The aim was to find the share of Hg replaced by Pb at which the lattice parameter a of HgS (zinc blende) reached 5.9655 Å, within 0.0040 Å. This was answered with PBEsol calculations in VASP 6.6.1. No runs were possible between or beyond the listed settings, which were 0, 3.7, 6.25 and 12.5 %.

At 0 %, the first run gave 5.8888 Å. After the first run at an extreme setting gave a value that was too low, the search was limited to settings on one side. The result for 6.25 % was 5.9253 Å.

The last two runs, joined by a straight line, met the target near 13.1 %. The next run used 12.5 %, as near as was available, and gave 5.9654 Å. With this the target was reached within the tolerance. The search took three runs in total.